We seek the volume per atom at which Mo (diamond) has a pressure of 2.1 GPa (tolerance 0.9 GPa). The pressure is calculated with revPBE, using VASP. Calculations can only be run at the following settings: 20.562, 21.496, 22.431, 23.364 and 25.235 Å³.

A first calculation at 22.431 Å³ yields 4.9 GPa. The current result is too high. Given that a smaller volume means a higher pressure, 23.364 Å³ is the sensible next choice, and it yields 0.3 GPa. So no available setting reaches 2.1 GPa within the tolerance: 22.431 Å³ and 23.364 Å³ are neighbours whose results lie on either side of it. We settle on 23.364 Å³, the closer of the two, with 0.3 GPa. By linear interpolation the target corresponds to about 23.00 Å³.